We are looking among 10 crystals of space group P4mm that contain oxygen for one with a lattice parameter a of 3.74 Å, give or take 0.01 Å. Each candidate is calculated separately with rev-vdW-DF2 in VASP 6.6.1. For all candidates the mean atomic mass is known in advance:

```json
[
  {"candidate": "ZnSn5O6", "mean atomic mass (u)": 62.9},
  {"candidate": "CoIrSb2O6", "mean atomic mass (u)": 59.1},
  {"candidate": "CoIrAs2O6", "mean atomic mass (u)": 49.7},
  {"candidate": "CoIrBi2O6", "mean atomic mass (u)": 76.5},
  {"candidate": "Bi2BrClO2", "mean atomic mass (u)": 94.2},
  {"candidate": "GaInO2", "mean atomic mass (u)": 54.1},
  {"candidate": "CdPb3O4", "mean atomic mass (u)": 99.8},
  {"candidate": "MgCd2Sn3O6", "mean atomic mass (u)": 58.4},
  {"candidate": "CdCu2SnO4", "mean atomic mass (u)": 52.8},
  {"candidate": "LiPO2", "mean atomic mass (u)": 17.5}
]
```

Among crystals of space group P4mm that contain oxygen, a higher mean atomic mass has mostly gone with a larger lattice parameter a in earlier results. That guides which candidate we try.

We start with MgCd2Sn3O6: 4.05 Å.

Since that is too high, we choose LiPO2, with a lower mean atomic mass of 17.5 u, and obtain 3.38 Å.

Since that is too low, we choose GaInO2, with a higher mean atomic mass of 54.1 u, and obtain 3.72 Å.

Look at the interval first. The rule and the results put the wanted mean atomic mass between 54.1 u and 58.4 u. Then look at what is still untried: none of it lands in that interval. That leaves GaInO2 as the closest result, at 3.72 Å, after three runs.